### Finding the strain along [001] under uniaxial stress that gives Ti4TaAlGa4 (C2/m) a target transverse strain

This search looks for the strain along [001] under uniaxial stress that brings the transverse strain of Ti4TaAlGa4 (C2/m) to -0.5 %, to within 0.1 %, using SevenNet-l3i5 calculations in SevenNet. The workflow accepts -2, -1, +1 and +2 % as settings and no others.

The initial run is made at -2 % and gives 0.8 %. -1 % is chosen next because the value is too high and a crystal that is stretched in one direction usually shrinks across it. The calculation returns 0.4 %. Drawing a straight line through the last two results puts the target near +1.2 %. The next run uses +1 % and gives -0.4 %. This is within the tolerance of the target, and the search ends after three runs.